## Screening crystals that contain cobalt for a target volume per atom

Which of 13 crystals that contain cobalt has a volume per atom of 9.20 Å³, within 0.20 Å³? We calculate the volume per atom one candidate at a time with PBEsol in VASP.

The table below gives the known mean atomic mass of every candidate.

```json
[
  {"candidate": "Ti5In2CoN2 (I4/mmm)", "mean atomic mass (u)": 56},
  {"candidate": "CaTiCo2O6 (R32)", "mean atomic mass (u)": 30},
  {"candidate": "FeCoNi2 (P4/mmm)", "mean atomic mass (u)": 58},
  {"candidate": "Co3NiRh (Imm2)", "mean atomic mass (u)": 68},
  {"candidate": "CoRu2Si6 (P-3m1)", "mean atomic mass (u)": 48},
  {"candidate": "CoB (CsCl type)", "mean atomic mass (u)": 35},
  {"candidate": "CoCu3 (P4/mmm)", "mean atomic mass (u)": 62},
  {"candidate": "La2CoP2Se (P-6m2)", "mean atomic mass (u)": 80},
  {"candidate": "CoCuPt2 (P2/m)", "mean atomic mass (u)": 128},
  {"candidate": "CoO (P4_2/mmc)", "mean atomic mass (u)": 37},
  {"candidate": "TiCo (R-3m)", "mean atomic mass (u)": 53},
  {"candidate": "CoNi4 (C2/m)", "mean atomic mass (u)": 59},
  {"candidate": "Al6CoAg4Pt (P4/mmm)", "mean atomic mass (u)": 71}
]
```

We are guided by a trend from earlier results for crystals that contain cobalt: a higher mean atomic mass mostly comes with a larger volume per atom. Starting with CoCu3, we obtain a volume per atom of 11.18 Å³. To bring the value down, the search moves to a lower mean atomic mass and takes TiCo (53 u), which gives 12.96 Å³. The result for TiCo breaks the rule of thumb, a reminder that the mean atomic mass is not the only factor. The search continues. To bring the value down, the search moves to a lower mean atomic mass and takes CoB (35 u), which gives 7.41 Å³. A linear estimate from the last two points suggests a mean atomic mass near 41 u. Of those left, CoO, at 37 u, comes closest and yields 9.19 Å³. With this result the crystal meets the target of 9.20 Å³, and we stop after four runs.